The aim is to find, among 13 films that contain tantalum, one with a density of states near the Fermi level of 0.346 states/eV per atom, within a tolerance of 0.030 states/eV per atom. The calculations use PBEsol in GPAW and are done one candidate at a time.

We already have the mean nearest-neighbour distance of every candidate from earlier calculations. These values are:

```
candidate       crystal structure                     film  mean nearest-neighbour distance (Å)
TaW2(001)                       –   14 Å, W at the surface                               2.7124
ZrTa2C3(001)               I4/mmm                    6.8 Å                               2.1868
TaC(110)              zinc blende                    8.5 Å                               2.0330
Ta3Ga2(100)                P4/mbm                    3.4 Å                               2.6950
TiTaAl2C4(010)               C2/m                    7.7 Å                               2.0969
Ta2C(11-20)             CdI2 type                    7.7 Å                               2.1195
TaRu3(111)             Cu3Au type                    4.5 Å                               2.5587
ZrTaC2(11-20)                R-3m                    6.4 Å                               2.1176
TaGa3(100)                 I4/mmm                    7.6 Å                               2.6686
TaNb2(001)                      –  10 Å, Ta at the surface                               2.7559
TaMoC2(11-20)               P-6m2                    5.9 Å                               2.0738
TaSiC2(11-20)                 R3m                    9.6 Å                               1.9087
TaP(11-20)                WC type                    6.6 Å                               2.4627
```

The choice is guided by what earlier results show for films that contain tantalum: where the mean nearest-neighbour distance is larger, the density of states near the Fermi level is mostly higher as well.

We start with TaRu3(111). Its density of states near the Fermi level is 1.191 states/eV per atom.

The value is too high, which points to a smaller mean nearest-neighbour distance. The next choice, TaC(110) at 2.0330 Å, yields 0.351 states/eV per atom.

This crystal meets the target of 0.346 states/eV per atom, and the search stops after two runs.